Which of 10 crystals of space group P3m1 has a band gap of 0.41 eV, within 0.07 eV? The band gap is calculated with rSCAN in GPAW 26.7.0, one candidate at a time. Before these calculations, all structures had been relaxed with PBE. Candidates listed with their known mean atomic mass:

<table>
<tr><th>candidate</th><th>mean atomic mass (u)</th></tr>
<tr><td>NiPdTeS</td><td>81.19</td></tr>
<tr><td>Al3As2P</td><td>43.63</td></tr>
<tr><td>HgZnTe2</td><td>130.29</td></tr>
<tr><td>Al3SbP2</td><td>44.11</td></tr>
<tr><td>Li2CuBr2Cl</td><td>45.45</td></tr>
<tr><td>YScInN3</td><td>48.45</td></tr>
<tr><td>B2PN</td><td>16.65</td></tr>
<tr><td>AlInSbP</td><td>73.63</td></tr>
<tr><td>K2Pb2SbP</td><td>107.55</td></tr>
<tr><td>ZnCd2Se3</td><td>87.85</td></tr>
</table>

In earlier results for crystals of space group P3m1, those whose mean atomic mass is higher mostly have a smaller band gap. The selection follows this rule, restricted to crystals of space group P3m1.

1. The search begins with Al3SbP2, whose band gap comes out at 0.58 eV.
2. This is too high, so a crystal with a higher mean atomic mass is next: YScInN3, with 48.45 u. It gives 1.59 eV.
3. With YScInN3, the result moved the wrong way despite its mean atomic mass. Other factors play a part, and the search goes on. The next candidate, K2Pb2SbP, has a higher mean atomic mass of 107.55 u and gives 0.43 eV.

This crystal is the one sought, and the search ends after three runs.